Finding the strain along [010] under uniaxial stress at which ScNbSi2Te8 (Cm) reaches a target volume per atom

For ScNbSi2Te8 (Cm), which strain along [010] under uniaxial stress brings the volume per atom to 28.139 Å³? We accept a result within 0.020 Å³. Calculations are done with PBEsol, using CP2K 2026.2. Only -2.25, -1.5, -0.75 and 0 % can be used as settings.

Starting at -0.75 % gives 28.363 Å³.

The current result is too high. We know that stretching a crystal usually gives it more volume. So we move to -2.25 %. The result there is 28.131 Å³. This meets the target. At -2.25 %, the value is 28.131 Å³. The search took two runs.